### Target minimum direct gap among crystals that contain lanthanum

We screen 8 crystals that contain lanthanum for a minimum direct gap of 2.4 eV, within 0.1 eV, calculating one candidate after another with TPSS in Quantum ESPRESSO 7.5. All structures had been relaxed with PBEsol before these calculations. Each candidate's mean atomic mass is already available, as listed below.

| candidate | structure | mean atomic mass (u) |
|---|---|---|
| LaYAl2O6 | P4/mmm | 38 |
| LaYO3 | P3m1 | 55 |
| NaLaTi2O6 | P4/mmm | 35 |
| KLaTi2O6 | Amm2 | 37 |
| KLaS2 | R-3m | 61 |
| La2Ti2O7 | Cmc2_1 | 44 |
| La3ScO6 | R3 | 56 |
| KLaHf2O6 | Amm2 | 63 |

For crystals that contain lanthanum, earlier results show mean atomic masses and minimum direct gaps rising together in most cases, and the choice of candidates follows this.

First, KLaHf2O6 is calculated: 3.9 eV.

The value is above the target. A candidate with a lower mean atomic mass, LaYAl2O6 at 38 u, gives 3.7 eV.

Since the value exceeds the target, NaLaTi2O6 follows, with a lower mean atomic mass (35 u) and a result of 2.4 eV.

This crystal satisfies the target within tolerance and is the one sought.